Here we search for the strain along [1-100] under uniaxial stress at which the mean nearest-neighbour distance of Te (P3_121) equals 2.9292 Å to within 0.0003 Å, using LDA in CP2K. The settings we can compute are limited to -1.2, 0, +1.2 and +2.4 %.

At +1.2 %, the first run gives 2.9247 Å. The result is too low, and with just one run the direction is unclear. We therefore try -1.2 %, which gives 2.9291 Å. With that, the result is within the tolerance and the search is done.